The search covers 11 crystals of space group P3m1 that contain lead. The goal is a density of states near the Fermi level of 0.319 states/eV per atom, within 0.009 states/eV per atom. Each candidate is calculated in turn with r2SCAN in GPAW. All calculations start from structures relaxed with PBEsol. The candidates and their known mean atomic mass are as follows:

```
candidate  mean atomic mass (u)
GeSnPbC                     103
SiGe2Pb                      95
HgPbBi2                     206
GeSnPb2                     151
AlGePbH                      77
Si5Pb3                       95
Ge5Pb3                      123
Ge2Pb5C3                    122
SiGePbC                      80
Ge3Pb2C3                     84
Ge7Pb                        89
```

Earlier results on crystals of space group P3m1 that contain lead give a trend. Where the mean atomic mass is higher, the density of states near the Fermi level is mostly higher. The choice of candidate follows it.

1. First comes Ge2Pb5C3, with a density of states near the Fermi level of 0.259 states/eV per atom.
2. The result is below the target, so a crystal with a higher mean atomic mass comes next. This is GeSnPb2, with 151 u. Its result is 0.556 states/eV per atom.
3. Joining the last two results with a straight line gives a target mean atomic mass of about 128 u. Next is Ge5Pb3, the closest left at 123 u. It gives 0.322 states/eV per atom.

Its value meets the target of 0.319 states/eV per atom. This is the crystal that was looked for.